Among 12 crystals that contain iodine, find one with a band gap of 4.5 eV (tolerance 0.1 eV). Calculations: PBE in Elk, one candidate per run. Relaxation was done separately, with r2SCAN.

Each candidate's mean atomic mass is known in advance:

\begin{tabular}{lrr}
\hline
candidate & structure & mean atomic mass (u) \\
\hline
KI & rock salt & 83 \\
Tl2ICl & P4/mmm & 143 \\
K2ICl & P4/mmm & 60 \\
In2ICl & P4/mmm & 98 \\
Li2IBr & P4/mmm & 55 \\
K2MgI4 & I4/mmm & 87 \\
LiI & rock salt & 67 \\
Cd4CI4 & I4/mmm & 108 \\
NaI & rock salt & 75 \\
Na2IBr & P4/mmm & 63 \\
RbI & rock salt & 106 \\
CsI & CsCl type & 130 \\
\hline
\end{tabular}

Earlier results for crystals that contain iodine show that a higher mean atomic mass mostly goes with a smaller band gap, which guides the choice here.

1. The first candidate is K2MgI4, with a band gap of 2.5 eV.
2. Fell short. Next, Li2IBr, whose mean atomic mass is lower at 55 u, gives 4.5 eV.

It matches 4.5 eV, which ends the search after two runs.